ZnO (zinc blende): choosing the pressure to reach a given minimum direct gap

The question here is at which pressure the minimum direct gap of ZnO (zinc blende) reaches 1.162 eV, within 0.005 eV. I answered it with r2SCAN calculations in VASP. I could run the calculations only at the following settings: 0, 3, 6, 9 and 12 GPa.

At 0 GPa, the first calculation yielded 1.118 eV.

At the extreme setting used first, the result came out too low. This left settings on one side only, and the following run, at 6 GPa, gave 1.172 eV.

With the target bracketed by 0 GPa and 6 GPa, I chose 3 GPa, which lies in between, and obtained 1.146 eV.

This search found no suitable setting. For the neighbouring settings 3 GPa and 6 GPa, the results lie on either side of 1.162 eV, each outside the tolerance. I take 6 GPa, at 1.172 eV, as the closest, and linear interpolation suggests about 4.8 GPa.

All of the calculations discussed above are summarised in the following table in order of execution.

```
pressure (GPa)  minimum direct gap (eV)
0                                 1.118
6                                 1.172
3                                 1.146
```